Which share of Hg replaced by Cd gives HgSe (zinc blende) a density of 6.2 g/cm³? A result within 0.1 g/cm³ counts as a hit. Runs are made with WC in SIESTA 5.4.2. Only a fixed set of settings is available. These are 0, 25, 50, 75 and 100 %.

We start at 100 %. The result is 5.6 g/cm³. The first run was made at an extreme setting. Its result was too low. That leaves only the settings on one side. The next choice is 75 %, which gives 6.2 g/cm³. This result matches 6.2 g/cm³ within the tolerance. So the search is complete.